**Crystals of three elements screened for a prescribed minimum direct gap**

A minimum direct gap of 2.302 eV, within 0.100 eV, is the target of this search among 14 crystals of three elements. For each candidate, the minimum direct gap is obtained from a separate r2SCAN calculation in VASP. Relaxed structures from PBE+D3(BJ) served as input for the calculations reported here. The candidates are listed below together with their mean atomic mass, which is known beforehand.

| candidate | mean atomic mass (u) |
|---|---|
| MgH2O2 (P-3m1) | 11.66 |
| WMo3S8 (P-6m2) | 60.68 |
| W2Se3S (P3m1) | 106.11 |
| W3MoSe8 (Pmm2) | 106.60 |
| SnPb3O4 (Pm) | 100.54 |
| MoSeS (Imm2) | 68.99 |
| YAlO3 (R3m) | 32.78 |
| Bi3SbTe6 (R3m) | 151.43 |
| Hf3Se2S4 (Cm) | 91.29 |
| BiClO (Pnma) | 86.81 |
| WMoS4 (Pmma) | 68.01 |
| MgSnO2 (P4mm) | 43.75 |
| W2SeS3 (P-3m1) | 90.47 |
| Ga4PN3 (Pmm2) | 43.99 |

For crystals of three elements, it is known from earlier results that a higher mean atomic mass is mostly accompanied by a smaller minimum direct gap. This trend is used to select the next candidate. The calculation of Bi3SbTe6 is carried out first and gives 0.354 eV. The last result falls short of the target. A candidate with a lower mean atomic mass is therefore calculated: Hf3Se2S4 (91.29 u), which yields 1.085 eV. A lower mean atomic mass is sought in the next candidate because the last result lies below the target. This leads to WMo3S8, with 60.68 u, which gives 1.698 eV. Drawing a straight line through the last two points, the target should sit near a mean atomic mass of 30.52 u. YAlO3 is nearest among those left, with 32.78 u, and comes out at 2.709 eV. From the last two results, a linear estimate points to a mean atomic mass of roughly 44.01 u. Among those left, Ga4PN3 is closest with 43.99 u. It returns 0.807 eV. A linear estimate from the last two results places the target near a mean atomic mass of 35.18 u. The closest remaining candidate is MgSnO2, at 43.75 u, which yields 2.314 eV. The target is thereby met within the tolerance, and this crystal is taken as the one looked for.